Which thickness of a film with (100) faces brings the mean nearest-neighbour distance of GeO2 (rutile) to 1.843 Å? We accept results within 0.002 Å. Each run is done with UPET 0.3.1 at the PET-MAD-S 1.6 level. Runs can be done at 4.4, 6.6, 8.9 and 11.1 Å and nowhere else. Any answer has to come from one of these settings.

Starting point: 6.6 Å. This gives 1.838 Å.

This is too low. One run does not show which way to go, so we try 8.9 Å next. It gives 1.844 Å. This matches 1.843 Å within the tolerance. No further runs are needed.